Using MACE-MPA-0+D3(BJ) in MACE, we work through 12 crystals that contain hafnium, one at a time, in search of a maximum zone-centre phonon frequency without LO shift of 323.7 cm⁻¹ within 20.0 cm⁻¹.

The table below collects the mean nearest-neighbour distance of every candidate from earlier calculations.

| candidate | mean nearest-neighbour distance (Å) |
|---|---|
| KScHf2O6 (P4/mmm) | 2.1724 |
| SrHfO3 (cubic perovskite) | 2.2301 |
| ZrHfTi2O8 (Pmm2) | 1.9962 |
| HfGeO4 (P-42_1m) | 1.9363 |
| NaScHf2O6 (I-42m) | 2.1321 |
| ZrHf2SnS8 (I-42m) | 2.4784 |
| Sr2HfSnO6 (P4/m) | 2.1770 |
| Zr2HfSnO8 (I-4) | 2.0470 |
| ZrHf3Se2S6 (Cm) | 2.5557 |
| KHfTiBiO6 (F-43m) | 2.1341 |
| Hf2SeS3 (Cm) | 2.5512 |
| BaHfAl2O6 (Imm2) | 1.9938 |

Among crystals that contain hafnium, a larger mean nearest-neighbour distance mostly goes with a lower maximum zone-centre phonon frequency without LO shift, according to earlier results. The search uses this to pick the next candidate.

The first candidate is ZrHfTi2O8, and its maximum zone-centre phonon frequency without LO shift comes out as 637.0 cm⁻¹.

The value exceeds the target, so we move to SrHfO3, whose mean nearest-neighbour distance of 2.2301 Å is larger. It gives 591.9 cm⁻¹.

Since the result is too high, the next candidate has a larger mean nearest-neighbour distance. We choose ZrHf2SnS8 (2.4784 Å) and obtain 366.1 cm⁻¹.

A straight line through the last two results crosses the target at a mean nearest-neighbour distance near 2.5250 Å. We therefore calculate Hf2SeS3, whose mean nearest-neighbour distance of 2.5512 Å is closest, and get 323.1 cm⁻¹.

This crystal is the one the search looks for, so it ends here.